Volume per atom of NiPd2PtSi4 (Pm) as a function of biaxial strain in the (001) plane

Goal: find the biaxial strain in the (001) plane at which the volume per atom of NiPd2PtSi4 (Pm) reaches 14.596 Å³, within 0.030 Å³. Calculations with PET-OMat-S in UPET 0.3.1 are used to answer this. Available settings for the runs: -1.5, 0, +1.5 and +3 %, and no others.

Run 1, at 0 %, comes out at 14.422 Å³. Result too low at this point. It is known that stretching a crystal usually gives it more volume. Following that, +3 % was tried and gave 14.825 Å³.

Drawing a straight line through the two latest results puts the target at about +1.3 %, so +1.5 % is used as the nearest available setting. Result: 14.616 Å³. That is within tolerance, so the search stops here.